Target mean nearest-neighbour distance among crystals of space group Pn-3m

The aim is to find, among 11 crystals of space group Pn-3m, one with a mean nearest-neighbour distance of 2.71 Å (tolerance 0.04 Å). Candidates are calculated one by one using PET-OMat-S in UPET. The mean atomic mass of each candidate is already known and is listed below.

| candidate | mean atomic mass (u) |
|---|---|
| Mg3ZnSi2 | 32.4 |
| Hg2O | 139.1 |
| Ag2S | 82.6 |
| Cd3As2 | 97.4 |
| Cu2O | 47.7 |
| Sn3As2 | 101.2 |
| Li2O | 10.0 |
| Cd3P2 | 79.8 |
| Hg3As2 | 150.3 |
| Zn3As2 | 69.2 |
| Mg3P2 | 27.0 |

Earlier work on crystals of space group Pn-3m suggests that their mean atomic masses and mean nearest-neighbour distances mostly rise together, a higher mean atomic mass going with a larger mean nearest-neighbour distance. That guided the selection here.

Starting with Mg3P2, the calculated mean nearest-neighbour distance is 2.61 Å. To bring the value up, a candidate with a higher mean atomic mass is needed. Mg3ZnSi2, whose mean atomic mass is 32.4 u, gives 2.71 Å. As this is close enough to the target of 2.71 Å, no further crystals were examined.